# Which biaxial strain in the (001) plane gives Cd3Hg2Te3S2 (Cm) the wanted strain normal to the plane

Goal: find the biaxial strain in the (001) plane at which the strain normal to the plane of Cd3Hg2Te3S2 (Cm) reaches -2.263 %, within 0.400 %. Calculations with LDA in the unnamed code are used to answer this. Only -3, -1.5, +1.5 and +3 % are available as settings for the runs.

First run at +3 %: -4.290 %.

Result too low at this point. It is known that a crystal that is stretched in a plane usually gets thinner across it. Following that, +1.5 % was tried and gave -2.118 %. This meets the tolerance. Search finished.